### Among crystals that contain antimony: finding a crystal with a given volume per atom

Among 8 crystals that contain antimony, we looked for one with a volume per atom of 29.781 Å³, within 0.700 Å³. The volume per atom was calculated with PBEsol in VASP 6.6.1, candidate by candidate. The table below lists the known mean atomic mass of each candidate.

\begin{tabular}{lrr}
\hline
candidate & structure & mean atomic mass (u) \\
\hline
Ba3RhSbO7 & I4mm & 62.39 \\
CsSbI4 & Cmmm & 127.05 \\
GaIn3Sb3As & Cm & 106.80 \\
AlGaSb2N4 & P3m1 & 49.53 \\
Al3InSb4 & Amm2 & 85.35 \\
Cu8Sb3As & P4mm & 79.05 \\
Pt4SbP7 & R3 & 93.24 \\
SbO2 & I4\_1/amd & 51.25 \\
\hline
\end{tabular}

For crystals that contain antimony, earlier data linked mean atomic mass and volume per atom. A higher mean atomic mass mostly came with a larger volume per atom. That guided which candidate we tried.

The search began with Ba3RhSbO7, which gave 14.964 Å³. The result was below the target. We chose Pt4SbP7, whose mean atomic mass was higher at 93.24 u. It gave 16.267 Å³. Below the target. A crystal with a higher mean atomic mass was needed. We took CsSbI4 (127.05 u), which gave 52.773 Å³. From the last two results, a straight line pointed to a mean atomic mass near 105.76 u. We took GaIn3Sb3As, whose mean atomic mass was 106.80 u. It gave 31.379 Å³. The target window for mean atomic mass was set at 93.24 u to 106.80 u. It followed from the earlier results and the rule that guided the search. No candidate left untried had a mean atomic mass inside it. The nearest value was GaIn3Sb3As's, 31.379 Å³. The search ended there.